Finding the pressure at which PtWSnSe6 (P3m1) has the density we want

Here is the question. At which pressure does the density of PtWSnSe6 (P3m1) reach 7.940 g/cm³, within 0.020 g/cm³? We answer it with rev-vdW-DF2 calculations in VASP 6.6.1. There are runs at 0, 0.5, 1 and 2 GPa. Those are the only settings we can use.

We start at 0 GPa. The result is 7.838 g/cm³. The value came out too low. What we know is that pressure raises the density. So 0.5 GPa is the sensible next step. It gives 7.953 g/cm³. That result falls inside the tolerance. The search ends here, with two runs in total. An interpolation between the runs puts exactly 7.940 g/cm³ at roughly 0.443 GPa.